### Finding a target electron affinity among films with (11-20) faces that contain phosphorus

Among 13 films with (11-20) faces that contain phosphorus, one with an electron affinity of 4.373 eV ± 0.030 eV is to be found. HSE06@PBE calculations in GPAW 26.7.0 are made for one candidate at a time. The calculations were done on structures that had previously been relaxed with PBEsol. From earlier calculations, the following values of band gap are available for the candidates:

```
candidate            crystal structure                    film  band gap (eV)
Al2Ga4BiSbP4(11-20)                  –  8 Å, Bi at the surface           1.41
Cd2PCl(11-20)                        –   9 Å, P at the surface           1.67
Al3AsP2(11-20)                    P3m1                   3.9 Å           2.90
AlInP2(11-20)                     P3m1                  14.0 Å           1.97
In2AsP(11-20)                      R3m                   6.3 Å           1.00
Li3AgPCl(11-20)                    R3m                  10.6 Å           2.29
AlIn3P4(11-20)                    P3m1                   4.1 Å           2.75
AlBP2(11-20)                      P3m1                  10.5 Å           1.44
AlGa2P3(11-20)                    P3m1                   3.9 Å           2.70
Cd4SbPCl2(11-20)                     –  9 Å, Sb at the surface           1.46
AlBPN(11-20)                       R3m                   6.3 Å           2.26
AlGaSbP(11-20)                     R3m                   4.1 Å           2.31
Al2GaInP4(11-20)                  P3m1                   5.9 Å           1.84
```

The candidates were chosen with the help of a trend seen in earlier results for films with (11-20) faces that contain phosphorus: where the band gap is larger, the electron affinity is mostly smaller. For Al3AsP2(11-20), the first candidate, an electron affinity of 3.452 eV is calculated. The result is below the target. Cd2PCl(11-20), whose band gap is smaller (1.67 eV), is calculated next, and 4.130 eV is obtained. Fitting a straight line to the last two results gives a band gap of about 1.23 eV. So Al2Ga4BiSbP4(11-20) is next, at 1.41 eV. Its result is 3.715 eV. With Al2Ga4BiSbP4(11-20), the result moved away from the target instead of toward it. The band gap is evidently not all that counts, and further candidates are tried. With the result below the target, In2AsP(11-20) is calculated next, as its band gap of 1.00 eV is smaller. This yields 4.372 eV. With this, the sought crystal is found, and no further candidates were calculated.